**Finding the biaxial strain in the (100) plane that gives Ni2Cu2Ru (C2/m) a chosen strain normal to the plane**

The question is at which biaxial strain in the (100) plane the strain normal to the plane of Ni2Cu2Ru (C2/m) reaches 3.9 %, within 0.4 %. Calculations with PBEsol in VASP 6.6.1 are used to answer it. The accessible settings are limited to -3, -1.5, +1.5 and +3 %.

A first run at -1.5 % gives 1.9 %.
The value so far is too low. It is known that a crystal that is stretched in a plane usually gets thinner across it. The next run therefore uses -3 %, which gives 3.8 %.
The target of 3.9 % is thus met within the tolerance. The search ends after two runs.